This memo tracks a search on InCuO2 (P6_3/mmc). The biaxial strain in the (0001) plane is varied until the volume per atom is 13.498 Å³ within 0.030 Å³. All runs use PBEsol in VASP. The calculations cover -3, -2, -1 and 0 %. No other settings are available.

First run, at 0 %: 13.687 Å³.

The value so far is too high. Since stretching a crystal usually gives it more volume, the next setting is -1 %. It gives 13.501 Å³. The result is close enough to 13.498 Å³. The search ends here, after two runs.